**Finding the pressure that gives S (C2/m) the band gap I want**

Which pressure brings the band gap of S (C2/m) to 0.21 eV, within 0.05 eV, can be answered with r2SCAN+D3(BJ) calculations in VASP, and that is what was done here. We can run the calculation at 0, 2, 4 and 8 GPa and at no other setting.

Starting at 0 GPa, the calculation yields 0.96 eV.

The first run used the setting at the very end of the range, and its result was too high, so the search continued with the settings on the only side left, beginning with 2 GPa. It gave 0.51 eV.

A straight line through the last two runs reaches the target at about 3.3 GPa. The nearest available setting is 4 GPa, which gives 0.20 eV.

The result is within the tolerance, which ends the search after three runs.

Here is the full list of runs, in the same order as I went through them above.

\begin{tabular}{lr}
\hline
pressure (GPa) & band gap (eV) \\
\hline
0 & 0.96 \\
2 & 0.51 \\
4 & 0.20 \\
\hline
\end{tabular}